Films with (11-20) faces: matching a target electron affinity

Which of 15 films with (11-20) faces has an electron affinity of 3.946 eV, within 0.100 eV? Each candidate is calculated in turn. The calculations use LDA in VASP.

The table below shows the band gap for each candidate. These values come from earlier calculations.

```
candidate         crystal structure   film  band gap (eV)
Hg2AsI(11-20)                   R3m  4.5 Å          1.955
ScGaN2(11-20)                  R-3m  4.6 Å          0.180
GaInSb2(11-20)                 P3m1  6.6 Å          0.405
CdHgSeS(11-20)                  R3m  4.2 Å          1.453
MgGaInO4(11-20)                 R3m  6.6 Å          1.863
Sr2CaF6(11-20)                P-3m1  7.9 Å          5.808
GaAgO2(11-20)                  P3m1  7.7 Å          0.789
YSc2AlN4(11-20)                 R3m  4.7 Å          1.138
MgSnSeS(11-20)                  R3m  7.8 Å          1.218
Al3BAs4(11-20)                  R3m  7.7 Å          0.848
CaZrO3(11-20)                  P3m1  5.3 Å          3.478
AlGaPN(11-20)                  P3m1  3.5 Å          2.355
MgZnO2(11-20)                  R-3m  4.5 Å          0.290
GaSb(11-20)                wurtzite  6.4 Å          0.393
Mg2ZnCdO4(11-20)               P3m1  4.9 Å          1.839
```

The candidates are films with (11-20) faces. For such films with (11-20) faces, earlier results link a larger band gap with a smaller electron affinity in most cases. The choice relies on this link.

1. First candidate: MgZnO2(11-20). The calculation gives 4.259 eV.
2. The result is too high. Next comes GaAgO2(11-20), with a larger band gap of 0.789 eV. Its value is 5.421 eV.
3. Against the rule of thumb, GaAgO2(11-20) moved the value away from the target. The band gap does not settle everything. The search carries on. As the result lies above the target, Hg2AsI(11-20) is chosen next for its larger band gap of 1.955 eV. It yields 3.857 eV.

That is the crystal looked for. No further candidates are needed.